Problem: find the pressure for which the lattice parameter c of Fe5Co2Ni2Pd (P4/mmm) equals 13.4896 Å within a tolerance of 0.0050 Å. Calculations use PET-OMat-S in UPET. Consider only 0, 2, 4 and 6 GPa, since runs at any other setting are not possible here.

At 0 GPa, the calculation yields 13.5483 Å. The current result is too high. It is known that pressure usually shortens the lattice parameters. The search therefore moves to 4 GPa, which gives 13.4874 Å.

This meets the target of 13.4896 Å within the tolerance. The search ends after two runs. An interpolation between the calculated points places an exact 13.4896 Å at roughly 3.86 GPa.